A survey of crystals with the cubic perovskite structure for a target mean nearest-neighbour distance

Calculations with UPET, using PET-OMAD-S, are performed candidate by candidate in order to find which of 9 crystals with the cubic perovskite structure has a mean nearest-neighbour distance of 2.927 Å, within 0.040 Å.

Each candidate's mean atomic mass is known from the outset and appears in the table that follows.

| candidate | mean atomic mass (u) |
|---|---|
| LaAlO3 | 43 |
| SrMoO3 | 46 |
| CaHfO3 | 53 |
| CsSnCl3 | 72 |
| RbPbI3 | 135 |
| CaZrO3 | 36 |
| TlHgBr3 | 129 |
| CaTiO3 | 27 |
| TiSnO3 | 43 |

The choice is guided by earlier results for crystals with the cubic perovskite structure, in which the mean nearest-neighbour distance is mostly larger where the mean atomic mass is higher.

1. The calculation for LaAlO3, the first candidate, yields 2.054 Å.
2. As the result falls short of the target, the next candidate should have a higher mean atomic mass. TlHgBr3, with 129 u, yields 2.955 Å.

This is the crystal that was looked for, and no further candidates need be examined.